Goal: a minimum direct gap of 0.77 eV ± 0.02 eV for Cu2ZnSnS4 (I-4), by varying the pressure. Calculations: r2SCAN, VASP. The search is restricted to the settings 0, 4, 8 and 16 GPa.

The run at 0 GPa comes out at 0.51 eV.

With the extreme setting the value is too low, which leaves settings on one side only. 8 GPa comes next and gives 0.78 eV.

The target of 0.77 eV is met within the tolerance, and the search stops here.